For VWMo2S8 (Imm2), the biaxial strain in the (010) plane giving a volume per atom of 17.18 Å³ within 0.07 Å³ is located with r2SCAN+D3(BJ) calculations in VASP. Calculations can be carried out only at -3.6, -2.4, -1.2 and 0 %.

At 0 %, a value of 17.66 Å³ is obtained. It is known that stretching a crystal usually gives it more volume. With the current value too high, -1.2 % was therefore chosen next, and 17.31 Å³ was obtained. The last step went the right way but not far enough, so -2.4 % is tried next. It gives 16.97 Å³. No setting meets the target. The target of 17.18 Å³ lies between the results for the neighbouring settings -2.4 % and -1.2 %, but neither result is within the tolerance. The closest is -1.2 %, with 17.31 Å³. A straight-line interpolation between the two reaches the target at about -1.7 %.

Listed below are all of the runs mentioned, in the order in which they were performed.

| strain (%) | volume per atom (Å³) |
|---|---|
| 0 | 17.66 |
| -1.2 | 17.31 |
| -2.4 | 16.97 |